For Ge5Te3SeS (Cm), we search for the strain along [010] under uniaxial stress at which the band gap equals 0.586 eV within 0.001 eV. All runs use PBE in GPAW 26.7.0. The set of possible settings consists of 0, +1, +2 and +3 % and nothing in between.

We start at 0 % and obtain 0.589 eV. We start at the end of the available settings, and the value comes out too high. The remaining settings all lie on one side, so we take +2 % next and find 0.492 eV.

The runs at 0 % and +2 % bracket the target. We try +1 % in between and obtain 0.586 eV. This matches the target 0.586 eV within the tolerance, so no further run is needed. The search uses three runs.

Here are all the runs from the steps above, listed in the order in which they run.

| strain (%) | band gap (eV) |
|---|---|
| 0 | 0.589 |
| 2 | 0.492 |
| 1 | 0.586 |